Which of the crystals that contain hydrogen has the minimum direct gap we are after

Among 9 crystals that contain hydrogen, I looked for one with a minimum direct gap of 3.478 eV, within 0.090 eV, calculating one at a time with LDA in GPAW 26.7.0. The crystal structures were relaxed with PBE before these calculations. The mean atomic mass was already known for every candidate, as listed below.

| candidate | mean atomic mass (u) |
|---|---|
| AlH3O3 (P2_12_12_1) | 11 |
| TaNbH2O6 (R3) | 37 |
| GaHO2 (Pa-3) | 26 |
| GaHO2 (Pnnm) | 26 |
| LaH2Cl (P6/mmm) | 44 |
| NaH6SO6F (R3) | 12 |
| NaTeH6O6F (R3) | 18 |
| SrCaH4 (Pmn2_1) | 22 |
| GaHO2 (P2_13) | 26 |

To choose, I relied on what earlier results show for crystals that contain hydrogen: where the mean atomic mass is higher, the minimum direct gap is mostly smaller.

Starting with AlH3O3, I got a minimum direct gap of 5.526 eV. The value was above the target. Going to a higher mean atomic mass meant GaHO2 (Pa-3), at 26 u, which gave 2.331 eV. A linear estimate from the last two results gives a mean atomic mass of about 21 u. The nearest candidate still left was SrCaH4 (22 u), which gave 3.464 eV. That matches the target of 3.478 eV, so the search among the crystals ended here after three runs.